**Searching crystals that contain carbon for a chosen density**

Which of 12 crystals that contain carbon gives a density of 1.4 g/cm³? We accept results within 0.3 g/cm³. Calculations use PBE in VASP 6.6.1, one candidate at a time. Known values of mean atomic mass for the candidates:

```json
[
  {"candidate": "ZrC (rock salt)", "mean atomic mass (u)": 52},
  {"candidate": "KC (C2/m)", "mean atomic mass (u)": 26},
  {"candidate": "HfNb2CN2 (Cmmm)", "mean atomic mass (u)": 67},
  {"candidate": "SiC3 (R-3m)", "mean atomic mass (u)": 16},
  {"candidate": "GeB2C3 (P6/mmm)", "mean atomic mass (u)": 22},
  {"candidate": "Zr2C3 (R-3c)", "mean atomic mass (u)": 44},
  {"candidate": "Ta2C (P4/nmm)", "mean atomic mass (u)": 125},
  {"candidate": "B2C3 (P-6m2)", "mean atomic mass (u)": 12},
  {"candidate": "TiC (Pm-3m)", "mean atomic mass (u)": 30},
  {"candidate": "SiC (P3_221)", "mean atomic mass (u)": 20},
  {"candidate": "SiC (Cmc2_1)", "mean atomic mass (u)": 20},
  {"candidate": "Nd2CdC2 (Cmmm)", "mean atomic mass (u)": 85}
]
```

Earlier results for crystals that contain carbon show a trend. Those with a higher mean atomic mass mostly have a higher density. We use this to guide the choice.

The search begins with SiC (P3_221), which gives 3.2 g/cm³. The result is above the target. The next candidate should have a lower mean atomic mass. We take B2C3, whose mean atomic mass is 12 u, and get 1.6 g/cm³. This crystal matches the target within the tolerance. The search is done.